The task is to find, among 11 crystals that contain niobium, a crystal whose mean nearest-neighbour distance is 2.511 Å, with a tolerance of 0.030 Å. Each candidate is calculated in turn using PET-OMAD-S in UPET 0.3.1.

As a guide, the table below shows the mean atomic mass of each candidate, known beforehand.

<table>
<tr><th>candidate</th><th>structure</th><th>mean atomic mass (u)</th></tr>
<tr><td>NbAu3SeS3</td><td>R3m</td><td>107.37</td></tr>
<tr><td>NbGe2</td><td>P6_222</td><td>79.39</td></tr>
<tr><td>ScNbS3</td><td>R-3</td><td>46.81</td></tr>
<tr><td>Y2TaNbO8</td><td>P2</td><td>48.30</td></tr>
<tr><td>LiNbO3</td><td>P4/mbm</td><td>29.57</td></tr>
<tr><td>ZrNb2CN2</td><td>P3m1</td><td>52.84</td></tr>
<tr><td>Nb3W</td><td>R-3m</td><td>115.64</td></tr>
<tr><td>Lu2TaNbO8</td><td>Immm</td><td>62.65</td></tr>
<tr><td>TaNbTeC</td><td>Imm2</td><td>103.37</td></tr>
<tr><td>Nb5MoB3C3</td><td>P3m1</td><td>52.41</td></tr>
<tr><td>Nb5VN6</td><td>P-6m2</td><td>49.96</td></tr>
</table>

Within crystals that contain niobium, earlier calculations suggest that a higher mean atomic mass usually comes with a larger mean nearest-neighbour distance. That tendency guides which candidate is tried next.

1. For the first candidate, Nb3W, the mean nearest-neighbour distance comes out at 2.795 Å.
2. That is too high, so the next candidate is a crystal with a lower mean atomic mass: NbGe2, whose mean atomic mass is 79.39 u. It gives 2.658 Å.
3. From the last two results, a straight line suggests a mean atomic mass of about 40.49 u. The remaining candidate closest to this is ScNbS3 (46.81 u), giving 2.495 Å.

This is the crystal that was sought, so the search stops after three runs.